Finding the right elastic constant C11 among crystals that contain sulfur

Which of 13 crystals that contain sulfur has an elastic constant C11 of 69.3 GPa, within 2.0 GPa? We calculate the elastic constant C11 with PBE+D3(BJ) in Quantum ESPRESSO, one candidate at a time. From earlier calculations, each candidate has a known volume per atom. The table collects them.

```
candidate         volume per atom (Å³)
Al2SeS (R3m)                    22.898
Sb2TeSeS (R3m)                  26.814
SnS2 (P6_3mc)                   22.540
GaInSeS (R3m)                   24.991
SnSeS (P3m1)                    24.028
AlGaSeS (P3m1)                  22.981
Al2SeS (P-6m2)                  22.958
HgS (P3_221)                    23.714
In4SeS3 (P3m1)                  27.011
Sn3Se4S2 (R3)                   24.486
SnS2 (CdI2 type)                22.466
GaInS2 (P-3m1)                  23.766
In2SeS (R3m)                    27.579
```

We can lean on earlier results for crystals that contain sulfur. In those, crystals with a larger volume per atom mostly had a lower elastic constant C11. The choice follows this trend.

Our first calculation is for SnSeS. It gives 113.5 GPa. Too high. The next candidate should have a larger volume per atom. We choose In4SeS3, whose volume per atom is 27.011 Å³, and get 70.2 GPa. It meets the target within the tolerance. We have found our crystal.